The search covers 9 crystals of space group Cmcm that contain oxygen. Sought: a volume per atom of 9.1 Å³ within 0.3 Å³, calculated with r2SCAN+rVV10 in the unnamed plane-wave code, one candidate per run.

Each candidate's mean atomic mass is already available:

| candidate | mean atomic mass (u) |
|---|---|
| Pb3SO6 | 75 |
| SiPbO3 | 57 |
| CaNiO2 | 33 |
| SrBiClO2 | 73 |
| CaCo2O4 | 32 |
| YBiSeO2 | 82 |
| SrCuSeO | 62 |
| Hf3N2O3 | 76 |
| PbGeO3 | 66 |

The choice of candidate relies on earlier results for crystals of space group Cmcm that contain oxygen, in which a higher mean atomic mass mostly came with a larger volume per atom.

1. For Pb3SO6, calculated first, the result is 17.5 Å³.
2. A lower mean atomic mass should lower the result. Candidate CaNiO2 (33 u) gives 12.2 Å³.
3. Since the value is above the target, CaCo2O4 follows, with its lower mean atomic mass of 32 u. It gives 9.3 Å³.

This crystal meets the target within tolerance, found after three runs. End of search.